Search over strain along [100] under uniaxial stress for a specified transverse strain of Zr2HfO6 (C2)

This entry records a search for the strain along [100] under uniaxial stress at which Zr2HfO6 (C2) has a transverse strain of -0.392 %, to within 0.090 %. All runs use PBEsol in VASP 6.6.1. It should be recorded that runs were possible at -2.4, -1.2, +1.2 and +2.4 % and at no other settings.

Starting at +2.4 %, the calculation yielded -0.903 %.

The present result is too low, and because a crystal that is stretched in one direction usually shrinks across it, the appropriate side of the range is clear. The next run, at +1.2 %, returned -0.417 %.

The result agrees with the target of -0.392 % within the tolerance, so no further runs are needed. The search took two runs.